I searched for the pressure that gave AgW (CsCl type) a lattice parameter a of 3.2099 Å within 0.0020 Å, calculating each setting with MACE-MPA-0 in MACE. I was limited to runs at 0, 2, 4 and 8 GPa, so no intermediate settings were tried.

At 0 GPa, the first result was 3.2221 Å. Since pressure usually shortens the lattice parameters and the current value was too high, the next run went to 4 GPa. That run gave 3.1987 Å. Drawing a straight line through the last two results put the target at roughly 2.1 GPa, so I ran the closest available setting, 2 GPa. It gave 3.2101 Å. That matched the target of 3.2099 Å within the tolerance, so I stopped.